The search covers 10 crystals with the half-Heusler structure that contain tin, looking for a minimum optical phonon frequency of 166.0 cm⁻¹ within 2.0 cm⁻¹. I calculated the minimum optical phonon frequency for one candidate at a time, with PBE in VASP. Here is the mean nearest-neighbour distance of each candidate, taken from earlier calculations:

| candidate | mean nearest-neighbour distance (Å) |
|---|---|
| TiPtSn | 2.6973 |
| MgCuSn | 2.7054 |
| LiMgSn | 2.7835 |
| KInSn | 3.2405 |
| TiFeSn | 2.6127 |
| LuAuSn | 2.8841 |
| MnAuSn | 2.7587 |
| HfPtSn | 2.7614 |
| MgAuSn | 2.8190 |
| HfPdSn | 2.7528 |

For crystals with the half-Heusler structure that contain tin, earlier results suggest a trend: the mean nearest-neighbour distance and the minimum optical phonon frequency tend to move in opposite directions, so those with a larger mean nearest-neighbour distance mostly have a lower minimum optical phonon frequency. This guides which one to pick. Starting with LuAuSn, the calculated minimum optical phonon frequency is 123.1 cm⁻¹. Too low, so the next choice is a crystal whose mean nearest-neighbour distance is smaller. That is TiFeSn, at 2.6127 Å, and it comes out at 200.0 cm⁻¹. From a linear estimate based on the last two results, a mean nearest-neighbour distance of about 2.7327 Å is needed. Among the remaining crystals HfPdSn, at 2.7528 Å, is nearest to that. It gives 145.6 cm⁻¹. Drawing a straight line through the last two points, the target should lie near a mean nearest-neighbour distance of 2.7003 Å. The closest remaining candidate is TiPtSn at 2.6973 Å, which gives 175.4 cm⁻¹. A straight line through the last two results puts the target at a mean nearest-neighbour distance of about 2.7148 Å. Of the crystals left, MgCuSn comes nearest (2.7054 Å), and it gives 154.5 cm⁻¹. So the search ends here with no hit. It is worth seeing how that conclusion is reached. The results and the guiding rule together say the wanted crystal should have a mean nearest-neighbour distance between 2.6973 Å and 2.7054 Å, and when I checked the candidates we had not run yet, none of them fell between those values. The closest result was TiPtSn's, at 175.4 cm⁻¹.